This search finds the strain along [010] under uniaxial stress for which CoPd2PtSi4 (Pm) reaches a transverse strain of −0.7 %, with a tolerance of 0.1 %. Runs use MACE-MPA-0 in MACE. The available settings are limited to -2, -1, +1 and +2 %. No other values can be run.

The search begins at −2 %, with a result of 0.8 %. A crystal that is stretched in one direction usually shrinks across it. As the value is too high, +1 % is the next setting to try. It gives −0.4 %. A linear estimate from the last two runs puts the target at about +1.7 %. The run at +2 %, the closest setting, gives −0.7 %. This is close enough to −0.7 %. The search is complete.